**On finding a specified elastic constant C12 among crystals that contain copper**

This section searches 11 crystals that contain copper for an elastic constant C12 of 133 GPa within 7 GPa, calculating one candidate at a time with PET-MAD-S 1.6 in UPET. The formation energy of each candidate is known from earlier calculations and is listed in the following table.

```
candidate,structure,formation energy (eV/atom)
Ca2Cu2AsP,P-6m2,-0.974
MgCu2SnTe4,I-4,-0.396
Cu2AuAsSe4,P-42m,-0.076
NbCu2Ir,P4/mmm,-0.062
Tl5CuSe8,P-42m,-0.275
SrCuAgSi,R3m,-0.227
Al4CuIr,I422,-0.464
CuAg2Sn,P3m1,0.205
NbCu6Mo,P-6m2,0.252
Nb4Cu3,P6/mmm,0.032
Al3CuIrMo3,P3m1,-0.164
```

The selection relies on a trend found earlier for crystals that contain copper: a higher formation energy mostly accompanies a higher elastic constant C12.

1. The first calculation, for Ca2Cu2AsP, yields an elastic constant C12 of 44 GPa.
2. The value lies below the target. Choosing a higher formation energy, the next candidate is Al4CuIr at -0.464 eV/atom, giving 138 GPa.

The crystal sought has thereby been found, after two runs in total.